The search covers 13 crystals that contain mercury, looking for one with a maximum zone-centre phonon frequency without LO shift of 281.1 cm⁻¹, within 10.0 cm⁻¹. Each candidate is calculated separately with PET-OMAD-S in UPET.

Earlier calculations give the volume per atom of each candidate, as listed below.

\begin{tabular}{lrr}
\hline
candidate & structure & volume per atom (Å³) \\
\hline
Li2HgSnSe3S & Cm & 24.76 \\
Hg3Te2Se & P3m1 & 32.69 \\
BaHg3 & Cu3Au type & 29.39 \\
ZnHg2PbSe4 & R3m & 29.03 \\
MgZn3Hg2S6 & Cm & 21.62 \\
LiHgN & half-Heusler & 13.19 \\
SrHg & CsCl type & 29.98 \\
ZnHgSeS & P3m1 & 23.74 \\
MgHgTeSe & Pmm2 & 30.56 \\
Zn3CdHgS5 & R3m & 21.42 \\
SrHg2AsP & P4mm & 27.35 \\
Ta2HgMo & Heusler & 17.39 \\
Cd2HgTe2Se & I-4m2 & 32.24 \\
\hline
\end{tabular}

Within crystals that contain mercury, earlier results link a larger volume per atom to a lower maximum zone-centre phonon frequency without LO shift in most cases. That link steers the choice.

1. First up is MgHgTeSe, which gives 268.5 cm⁻¹.
2. The result is too low. Aiming higher, we pick a candidate with a smaller volume per atom, namely SrHg with 29.98 Å³, and obtain 90.2 cm⁻¹.
3. With SrHg, the result drifts away from the target instead of toward it, so factors besides volume per atom play a part. The search moves on. Since the result is too low, the search turns to Ta2HgMo, whose volume per atom is smaller at 17.39 Å³. Its result is 178.4 cm⁻¹.
4. That is too low, so the next candidate should have a smaller volume per atom: LiHgN, at 13.19 Å³. It gives 287.5 cm⁻¹.

This is the crystal the search was looking for, found after four runs.